The question is at which biaxial strain in the (100) plane the mean nearest-neighbour distance of NaCdSb (Pnma) reaches 2.9539 Å, within 0.0040 Å. Calculations with r2SCAN in VASP answer it. Runs are available only at -2.4, -1.2, 0, +1.2 and +2.4 %.

A first run is made at −1.2 %. The result is 2.9748 Å. The next run uses −2.4 % and gives 2.9517 Å. This choice follows from the last result, which was too high, and from the fact that stretching a crystal usually moves its atoms apart. With 2.9517 Å at −2.4 %, the target of 2.9539 Å is reached.